I look among 8 crystals that contain tungsten for one with a formation energy of -2.6671 eV/atom, within 0.0300 eV/atom. Each candidate is calculated separately with PBEsol in VASP.

Below is the mean atomic mass of all candidates, known before the search.

| candidate | structure | mean atomic mass (u) |
|---|---|---|
| Ru3W | R-3m | 121.8 |
| HfNb2WO8 | Cmm2 | 56.3 |
| ZrTiW2Si4 | Pm | 77.4 |
| W2Se3O3 | Cmmm | 81.6 |
| W2Te3O3 | Cmmm | 99.8 |
| W3MoSi8 | P2/m | 72.7 |
| W3Si5Ge | Cm | 85.0 |
| Ta2NbW2C5 | C2/m | 88.3 |

Earlier results for crystals that contain tungsten show that those with a higher mean atomic mass mostly have a higher formation energy. I use this to choose the next candidate. Starting with Ru3W, I find 0.4170 eV/atom. The result is above the target. I therefore choose HfNb2WO8, with a lower mean atomic mass of 56.3 u, and get -2.6587 eV/atom. It matches the target of -2.6671 eV/atom within the tolerance, so this is the crystal I was looking for.